We want to find the biaxial strain in the (100) plane at which the minimum direct gap of Na2Zn2O3 (P2_1/c) reaches 1.17 eV, within 0.01 eV. We answer this with calculations using PBEsol+D3(BJ) in GPAW 26.7.0. The crystal structures were relaxed with r2SCAN before these calculations. Only the following settings are possible for the runs: -3.6, -2.4, -1.2 and 0 %.

At 0 %, the first run gives 1.07 eV. The search started at one end of the range, and the result was too low. That leaves only the settings on one side. I chose -2.4 % for the next run. The result was 1.13 eV. We draw a straight line through the last two results. It meets the target at about -4.0 %. So we run at -3.6 %, the closest available setting, and get 1.17 eV. So the target of 1.17 eV is met within the tolerance. It took three runs.

Every run from the steps above appears in the table below, with the first run at the top.

| strain (%) | minimum direct gap (eV) |
|---|---|
| 0 | 1.07 |
| -2.4 | 1.13 |
| -3.6 | 1.17 |